We have 12 crystals that contain germanium and want one with a Debye temperature of 803.84 K, allowing 20.00 K. Calculations with r2SCAN in VASP are made for one candidate at a time. Each candidate's mean atomic mass is already available. The table below collects these values.

| candidate | structure | mean atomic mass (u) |
|---|---|---|
| CaGeO3 | cubic perovskite | 32.14 |
| GeSnS4 | P222_1 | 53.26 |
| GeSiO3 | cubic perovskite | 29.74 |
| Sc2Al4FeGe2 | I4/mmm | 44.33 |
| PtGe2 | Pnnm | 113.45 |
| SrAlGeH | P3m1 | 47.06 |
| PbGeO3 | cubic perovskite | 65.57 |
| Fe3Ge | Cu3Au type | 60.04 |
| Si6Ge5C | P31m | 45.31 |
| SiGe | I2_12_12_1 | 50.36 |
| SiGe | Pmm2 | 50.36 |
| SiGe | wurtzite | 50.36 |

A useful guide comes from earlier results for crystals that contain germanium. Those with a higher mean atomic mass mostly have a lower Debye temperature, so we pick candidates with this in mind.

The search opens with PbGeO3. Its Debye temperature is 537.08 K.

The result is below the target. We therefore try CaGeO3, with a lower mean atomic mass of 32.14 u, and obtain 781.83 K.

Since we are below the target, we choose a crystal with a lower mean atomic mass. GeSiO3, at 29.74 u, gives 814.59 K.

GeSiO3 meets the target with 814.59 K, close enough to 803.84 K, after three runs.